The aim is to find, among 11 crystals that contain manganese, one with a formation energy of −1.759 eV/atom, to within 0.070 eV/atom. Candidates are calculated one after another with PBEsol, using Quantum ESPRESSO 7.5. Here are the mean nearest-neighbour distances of all candidates, taken from earlier calculations.

```
candidate           mean nearest-neighbour distance (Å)
Mn2CuSe2S (P3m1)                                  2.491
MgMn3Se4 (P-4m2)                                  2.483
Mn5O8 (C2/m)                                      1.886
Ba2MnFeO6 (P4/mmm)                                2.110
MnPtSb (P4_2/mmc)                                 2.692
MnFePt2 (P4/mmm)                                  2.662
TiMnS4 (P2_1/c)                                   2.298
Mn3Zn4Fe (P4/mmm)                                 2.583
Mn2NiAuSb2 (P-62m)                                2.633
Mn3AlNi4 (Im-3m)                                  2.482
MnCdTeSe (R3m)                                    2.622
```

Among crystals that contain manganese, a larger mean nearest-neighbour distance has mostly gone with a higher formation energy in earlier results. The search uses this to pick candidates. First calculated: MgMn3Se4, giving −0.546 eV/atom. The result is too high. We move to a crystal with a smaller mean nearest-neighbour distance, Mn5O8 (1.886 Å), which gives −1.737 eV/atom. That matches the target −1.759 eV/atom within the tolerance, and the search ends after two runs.